We want to find the biaxial strain in the (0001) plane at which the in-plane stress of Si3GeO8 (P321) comes to 1.105 GPa, to within 0.100 GPa, using PBEsol calculations in VASP 6.6.1. The available settings are -2, -1, +1 and +2 %, and any answer must come from this list.

The search begins at -1 %, with a result of -0.612 GPa. Our current value was too low. Physics helps here: more stretching needs more tensile stress. That fixes the side of the next setting, +1 %, and the run there gave 0.590 GPa.

From a linear estimate through the last two points, the target lies near +1.9 %. We ran the closest available setting, +2 %, and obtained 1.147 GPa. This result is inside the tolerance, so the search is complete.

Here is the full list of runs described in this section, in the order in which they were carried out.

| strain (%) | in-plane stress (GPa) |
|---|---|
| -1 | -0.612 |
| 1 | 0.590 |
| 2 | 1.147 |